Among 13 crystals of space group P3m1 that contain nitrogen, we look for one with a band gap of 1.9 eV, within 0.1 eV, calculating the band gap with WC in FLEUR for one candidate at a time. Before the calculations reported here, each structure was relaxed with PBEsol.

The table below gives the mean atomic mass of each candidate, which is known beforehand.

| candidate | mean atomic mass (u) |
|---|---|
| ScBN2 | 20.95 |
| WMoN2 | 76.95 |
| HfNbCN | 74.35 |
| YSc2In3N6 | 50.61 |
| ScAlN2 | 24.99 |
| GaBPN | 31.38 |
| ScInN2 | 46.95 |
| Sc3GaIn2N6 | 43.19 |
| YAlGaN3 | 37.94 |
| HfMoN | 96.15 |
| HfV2CN2 | 53.40 |
| YAl2GaN4 | 33.58 |
| ScGaN2 | 35.67 |

Earlier work on crystals of space group P3m1 that contain nitrogen shows that their mean atomic mass and band gap mostly move in opposite directions: a higher mean atomic mass tends to mean a smaller band gap. This informs our choice.

The first candidate is GaBPN, with a band gap of 0.4 eV. To bring the result up, we pick a crystal with a lower mean atomic mass, namely ScBN2 (20.95 u), and obtain 1.9 eV. This is close enough to 1.9 eV to satisfy the tolerance, and we take this crystal as the result.